At what pressure does TiTaO4 (Cmmm) reach a lattice parameter a of 6.62 Å, within 0.01 Å? I worked it out with PBEsol calculations in GPAW 26.7.0. I can only run the calculations at 0, 2.5, 5, 7.5 and 10 GPa, so the answer has to come from one of those settings.

I started at 7.5 GPa and got 6.56 Å. At this point the value is too low. Since pressure usually shortens the lattice parameters, I moved to 5 GPa, which gave 6.58 Å. Linearly, the last two runs point to about 0.0 GPa. I used 0 GPa, the nearest available setting, which comes out at 6.62 Å. Since this is within the tolerance, I ended the search here.